# Tuning the minimum direct gap of AlInAsP (P3m1) through the biaxial strain in the (0001) plane

For AlInAsP (P3m1), the aim is a minimum direct gap of 1.00 eV, within 0.01 eV, and the quantity to be varied is the biaxial strain in the (0001) plane. The calculations were carried out at the PBEsol level in VASP 6.6.1. Calculations are, however, available only at -1.2, 0, +1.2 and +2.4 %, so the answer must be drawn from these settings alone.

At 0 %, the calculation yields 1.17 eV.

To learn how the value responds, a second calculation is carried out at +1.2 %, the first having come out too high. It yields 1.10 eV.

A straight line through the last two runs reaches the target at about +2.9 %. The nearest available setting is +2.4 %, which gives 1.00 eV.

With the target met to within the tolerance, nothing further is required.